The task is to find, among 10 crystals that contain aluminium, one with a maximum zone-centre phonon frequency without LO shift of 284 cm⁻¹ within 20 cm⁻¹. Each candidate is calculated in turn with SevenNet-l3i5 in SevenNet.

Already available for every candidate is its mean atomic mass:

```
candidate              mean atomic mass (u)
AlCoNi (half-Heusler)                 48.20
NbAlCo2 (P4/mmm)                      59.44
Al7Co4Rh3 (P3m1)                      52.38
Zr3Al3PdIr2 (P-62m)                   93.94
Al4CuRu (Cmmm)                        45.42
LiZr2AlO6 (Pmm2)                      31.24
Al2In3Sb3As2 (Imm2)                   91.35
LiAl4Cu3O8 (C2)                       27.09
AlCuSnAs2 (Pmmm)                      71.82
Al3SbAsP (Cm)                         51.43
```

Among crystals that contain aluminium, a higher mean atomic mass has mostly gone with a lower maximum zone-centre phonon frequency without LO shift in earlier results, so the search uses this as a guide.

The search begins with Al4CuRu, which gives 415 cm⁻¹. Since the value is too high, the search moves to a higher mean atomic mass. The choice is NbAlCo2 (59.44 u), which gives 298 cm⁻¹. Here the crystal meets the target of 284 cm⁻¹, and no further candidates need checking.